## Finding the pressure that gives LiI (rock salt) the wanted volume per atom

Using VASP 6.6.1 with r2SCAN, we search for the pressure at which the volume per atom of LiI (rock salt) comes to 25.00 Å³ within 0.10 Å³. Runs can be carried out at 0, 1, 2 and 3 GPa but not in between or beyond these settings.

Our first run is at 0 GPa and gives 26.93 Å³. It is well established that pressure lowers the volume per atom. With the current value too high, the sensible next choice is 2 GPa, and it yields 24.98 Å³. With the result inside the tolerance around the target of 25.00 Å³, the search is complete.